At which pressure does the lattice parameter a of Ti3SbO2 (P-3m1) reach 3.0199 Å within 0.0030 Å? Determined by calculations with r2SCAN in VASP 6.6.1. Calculations can be run at 0, 3, 6, 9 and 12 GPa and at no other settings.

The first run, at 0 GPa, gives 3.0868 Å.

Current value: too high. Because pressure usually shortens the lattice parameters, the search moves to 3 GPa and obtains 3.0689 Å.

A straight line through the last two runs reaches the target at about 11.2 GPa. The nearest available setting, 12 GPa, gives 3.0219 Å.

That matches 3.0199 Å within tolerance, and the search stops here, after three runs.

Runs in chronological order:

| pressure (GPa) | a (Å) |
|---|---|
| 0 | 3.0868 |
| 3 | 3.0689 |
| 12 | 3.0219 |